Al2O3 (R-3c): biaxial strain in the (0001) plane needed for a chosen minimum direct gap

The question is at which biaxial strain in the (0001) plane the minimum direct gap of Al2O3 (R-3c) comes to 8.604 eV, within 0.020 eV. It is settled by HSE06 calculations run in VASP. The settings open to us are limited to -2.25, -1.5, -0.75 and 0 %.

A first calculation at −0.75 % yields 8.345 eV. This falls short, and the right direction is not yet known. A second run at −2.25 % gives 8.617 eV. This is within the tolerance, so the search ends.